Which of 10 crystals of space group P6_3mc has a density of states near the Fermi level of 1.80 states/eV per atom, within 0.07 states/eV per atom? To answer this, the density of states near the Fermi level was calculated one candidate at a time using r2SCAN in VASP. The geometries were not relaxed as part of these calculations, but had been relaxed beforehand with PBEsol. The table below lists the known mean atomic mass of all the candidates.

| candidate | mean atomic mass (u) |
|---|---|
| NdAuSn | 153.31 |
| CeAuSn | 151.93 |
| LiTlGe | 94.65 |
| RePbO3 | 88.28 |
| BeAuSb | 109.25 |
| CeCuSn | 107.46 |
| ZnTlGe | 114.13 |
| TaC | 96.48 |
| CeHgSn | 153.14 |
| MgTlGe | 100.44 |

Since earlier results for crystals of space group P6_3mc show that a higher mean atomic mass generally comes with a higher density of states near the Fermi level, this was used as a guide in the search. Starting with MgTlGe, the density of states near the Fermi level comes out as 0.39 states/eV per atom. This is too low, so the next candidate should have a higher mean atomic mass: NdAuSn, with a mean atomic mass of 153.31 u, which gives 1.78 states/eV per atom. Since this result lies within the tolerance, this crystal is the one being looked for, and the search was complete after two runs.